We have 8 sheets that contain lead. We want one with an effective hole mass of 1.9 mₑ, give or take 0.1 mₑ. Each candidate is calculated separately with rev-vdW-DF2 in VASP. Before we start, let us look at what is known. Earlier calculations provide the minimum direct gap of each candidate. The table lists them.

```
candidate,form,minimum direct gap (eV)
PbI2,single layer,2.88
PbC2O4,2 layers,2.86
PbSnS2,2 layers,1.32
V2PbO6,single layer,2.22
SnPbTe2,3 layers,0.47
PbBi2Se4,2 layers,0.47
CdPb3O4,2 layers,1.58
Pb2TeSe,single layer,0.94
```

Earlier work on sheets that contain lead gives us a hint. If the minimum direct gap is larger, the effective hole mass is mostly larger as well. We follow this hint when choosing. Let us begin with PbSnS2. Its effective hole mass is 0.3 mₑ. The target is higher than this. We move to a crystal with a larger minimum direct gap. That is PbC2O4, at 2.86 eV. The result is 1.9 mₑ. This crystal fits. The search is over.